Here I looked for the share of Ta replaced by Zr that gives TaSi2 (Fddd) a distance to the site's neighbours of 2.8970 Å, allowing a deviation of 0.0007 Å. All runs used r2SCAN in the unnamed code. One thing to be aware of is that the setting cannot be varied freely. Runs are possible at 0, 6.25, 12.5 and 25 % and at no other values.

A first run at 6.25 % gives 2.8949 Å.

That lies below the target, and from one run there is no way to know the right direction. So I checked 12.5 %, and it gives 2.8966 Å.

That is close enough to 2.8970 Å, so no further runs were needed.